Locating a given density among crystals that contain yttrium

The aim was to find which of 14 crystals that contain yttrium had a density of 10.2 g/cm³, within 0.2 g/cm³. The density was calculated with rSCAN in GPAW for one candidate at a time.

The table below gives the known mean atomic mass of each candidate.

| candidate | mean atomic mass (u) |
|---|---|
| LuYSi2O7 (C2) | 39.3 |
| LaYBe3As4 (P-6m2) | 61.6 |
| YAlAs2 (P3m1) | 66.4 |
| YIn3 (Cu3Au type) | 108.3 |
| YInCu2 (Heusler) | 82.7 |
| YGaN2 (P-4m2) | 46.7 |
| YGaO3 (cubic perovskite) | 41.3 |
| YGaO3 (P6_3/mmc) | 41.3 |
| YBi (rock salt) | 148.9 |
| LuYF6 (Fm-3m) | 47.2 |
| YAu (CsCl type) | 142.9 |
| YMg3 (Fm-3m) | 40.5 |
| CsYNi4As4 (C2/m) | 75.6 |
| YGaO3 (R-3c) | 41.3 |

In earlier results for crystals that contain yttrium, crystals whose mean atomic mass was higher mostly also had a higher density. Candidates were chosen with this in mind.

YInCu2 was calculated first, and its density was found to be 7.7 g/cm³. To raise the result, a candidate with a higher mean atomic mass was selected, namely YAu (142.9 u). It gave 10.3 g/cm³. With this result the search was complete, as the crystal met the target.